Among 10 crystals of four elements, one with a mean nearest-neighbour distance of 2.495 Å (tolerance 0.020 Å) is sought. Each candidate is calculated in turn at the PBEsol level in VASP. The table below gives the mean atomic mass for each candidate.

| candidate | structure | mean atomic mass (u) |
|---|---|---|
| Bi4SbIO4 | C2/m | 115 |
| Ca2HfPbO6 | P4/mmm | 56 |
| HfAg2PbS4 | C2/m | 91 |
| FeNi5PdRe | P4/mmm | 80 |
| InCo3SnS2 | R-3m | 68 |
| PtIr3Si3Ge | Pm | 116 |
| YAlGa2O6 | R3 | 35 |
| NiWPb2O6 | Fm-3m | 75 |
| Na3YIn2S6 | C2/m | 48 |
| TiSiGeC | P3m1 | 40 |

The selection uses a trend from earlier results for crystals of four elements: where the mean atomic mass is higher, the mean nearest-neighbour distance is mostly larger.

The search starts with HfAg2PbS4, which gives 2.612 Å.

Too high. Moving to a lower mean atomic mass, the next run is FeNi5PdRe (mean atomic mass 80 u), with a result of 2.506 Å.

This crystal is the one sought, and the search ends.